### Search among crystals with the wurtzite structure for a target maximum zone-centre phonon frequency without LO shift

Among 9 crystals with the wurtzite structure, I searched for one with a maximum zone-centre phonon frequency without LO shift within 20.0 cm⁻¹ of 203.4 cm⁻¹, calculating the candidates one at a time with LAK in VASP. The known mean atomic mass of the candidates is as follows.

\begin{tabular}{lr}
\hline
candidate & mean atomic mass (u) \\
\hline
AlAs & 50.95 \\
BP & 20.89 \\
AlP & 28.98 \\
GaN & 41.87 \\
InAs & 94.87 \\
BN & 12.41 \\
GaAs & 72.32 \\
InN & 64.41 \\
BAs & 42.87 \\
\hline
\end{tabular}

I relied on a trend seen in earlier results for crystals with the wurtzite structure: where the mean atomic mass is higher, the maximum zone-centre phonon frequency without LO shift mostly falls.

The first candidate is BAs, and its maximum zone-centre phonon frequency without LO shift comes out as 708.4 cm⁻¹. That is too high, so I turned next to a crystal with a higher mean atomic mass: InAs, whose mean atomic mass is 94.87 u. It gives 200.3 cm⁻¹. This is the crystal sought, with a value that matches 203.4 cm⁻¹ within the tolerance.